The question addressed here is what pressure gives TaRu (P4/mmm) a density of 15.07 g/cm³, allowing a deviation of 0.02 g/cm³. It is answered by calculations with PBEsol in the unnamed plane-wave code. The setting may take the values -2, -1, 0, 0.3, 0.7, 1.5, 3, 5, 7.5 and 10 GPa and no others.

The first run, at 0 GPa, gives 15.12 g/cm³.

The result up to this point is too high. Given that pressure raises the density, the setting -1 GPa is taken next, and it gives 15.06 g/cm³. With 15.06 g/cm³ at -1 GPa, the target of 15.07 g/cm³ is met after two runs.